At which biaxial strain in the (10-10) plane does the volume per atom of ZnCuSeS (P3m1) hit 20.933 Å³, within 0.040 Å³? We find out by running PBE calculations in GPAW 26.7.0. Keep in mind that the calculations can only be done at -2, -1, 0, +1 and +2 %.

At 0 %, the first result is 20.567 Å³.
So far the result is too low. We know that stretching a crystal usually gives it more volume, so that points to +1 % as the next setting. It gives 20.757 Å³.
From the last two runs, a linear estimate lands at about +1.9 %. The closest setting we can use is +2 %. Result: 20.949 Å³.
That is inside the tolerance, so the search stops here after three runs.